### Adjusting the biaxial strain in the (0001) plane to reach a set density in Si2GeSn (P3m1)

To establish the biaxial strain in the (0001) plane that gives Si2GeSn (P3m1) a density of 4.215 g/cm³ (tolerance 0.010 g/cm³), a series of GFN1-xTB calculations was performed with tblite 0.8.0. Runs are available at -4.5, -3, -1.5 and 0 % and at no other settings.

The first calculation, at 0 %, gave 4.150 g/cm³. The current result was too low, and given that stretching a crystal usually lowers its density, the appropriate next setting was −3 %. This run returned 4.286 g/cm³.

The last two results, joined by a straight line, point to about −1.4 %. A calculation at the nearest available setting, −1.5 %, gave 4.218 g/cm³. The result is within the tolerance, and no further runs were needed. In total the search took three runs.